Search for the share of Co replaced by Zn that gives CoBr2 (single layer) a target lattice parameter a

The question is at which share of Co replaced by Zn the lattice parameter a of CoBr2 (single layer) reaches 3.7393 Å, within 0.0006 Å. Calculations with r2SCAN in VASP 6.6.1 answer it. Calculations can be performed at 0, 25, 50, 75 and 100 % and at no other setting.

The first setting is 75 %. It yields 3.7513 Å.

The value is too high. A single run cannot show the direction. So a second run is made at 50 %, giving 3.7492 Å.

The direction was right. The step was too short. A run at 0 % follows and gives 3.7397 Å.

The condition is fulfilled. No further runs are needed.